The aim was to find the strain along [11-20] under uniaxial stress that brings the transverse strain of ZnO (wurtzite) to −0.32 %, within 0.06 %. I calculated it with Tersoff in LAMMPS. The answer has to come from runs at -1.5, -0.75, +0.75 and +1.5 %, as I cannot run at any other setting.

The first run, at +1.5 %, gives −0.67 %. The current value is too low. From physics, a crystal that is stretched in one direction usually shrinks across it. The next setting is therefore +0.75 %, and there the value is −0.30 %.

I accepted this value, since it lies within the tolerance, and made no further runs. Interpolated between the runs, the value of exactly −0.32 % lies at about +0.791 %.